At what share of Cl replaced by Br does MgCl2 (single layer) reach a band gap of 5.6 eV, within 0.1 eV? To find out, I run calculations with PBEsol in VASP 6.6.1. For reference, the settings that can be run are 0, 16.7, 66.7, 83.3 and 100 %. Values in between cannot be computed directly.

First run: at 83.3 %, the value is 4.9 eV. This is below the target. To see how the value responds, I run at 100 % as well and get 4.8 eV. That moved away from the target. Going the other way, to 16.7 %, gives 5.6 eV. That is close enough to the target of 5.6 eV, and the search stops after three runs.